This search seeks the share of Se replaced by S for which GeSe (R3m) has a volume per atom of 22.596 Å³, with a tolerance of 0.100 Å³. Each run is a rev-vdW-DF2 calculation performed in VASP 6.6.1. Within this study, a crystal can be evaluated at 0, 25, 50, 75 and 100 % only.

At 100 %, the initial calculation yields 20.531 Å³. The first run lay at the limit of the available settings, and its value is too low. Of the settings left, 50 % is taken next. The result is 22.069 Å³. The last two results, joined by a straight line, point to about 33 %. Calculation at the nearest available setting, 25 %, returns 22.630 Å³. This value satisfies the tolerance, and the search therefore ends.